For GaAs (zinc blende), the biaxial strain in the (001) plane is sought at which the band gap equals 1.30 eV to within 0.02 eV. The runs were made in VASP with HSE03. Relaxation of the crystal structures was carried out earlier with PBEsol. The choice of setting is confined to -1.2, 0, +1.2 and +2.4 %, as runs cannot be performed anywhere else.

A first run was made at 0 %, giving 1.24 eV. The result is too low. Since one run does not show which way to go, a second run was made at +1.2 %, giving 1.04 eV.

The next run was made on the other side, at -1.2 %, because the last step had gone the wrong way. It gave 1.30 eV. The result lies within the tolerance of the target, and no further runs are made. In total, three runs were required.